Unnamed-code calculations with PBEsol guide the search. The target is a mean nearest-neighbour distance of 2.770 Å for KLuS2 (R-3m), within 0.003 Å. We vary the biaxial strain in the (10-10) plane. Only a fixed set of settings is available: -3, -1.5, 0, +1.5 and +3 %.

We begin with 0 %. This gives 2.794 Å. Physics points the way here: stretching a crystal usually moves its atoms apart. With the value too high, we pick -3 %. The result is 2.750 Å. Fit a straight line to the last two points. It predicts the target at about -1.6 %. At -1.5 %, the nearest setting, we obtain 2.772 Å. This is close enough. We end the search here.